AlGaIn2N4 (P3m1): finding the pressure that gives a chosen minimum direct gap

I looked for the pressure at which AlGaIn2N4 (P3m1) has a minimum direct gap of 1.070 eV, allowing 0.010 eV either way, and used SCAN in GPAW 26.7.0 for every run. I took the crystal structures as relaxed with PBE and did not relax them again. The available settings are 0, 3, 6, 9 and 12 GPa. No runs are possible between or beyond these values.

I started at 6 GPa, which gave 0.966 eV.
The result lies below the target, but one run says nothing about the direction, so I added a run at 12 GPa. That gave 1.075 eV.
Since this lies within the tolerance, no further runs were needed. The search took two runs in total.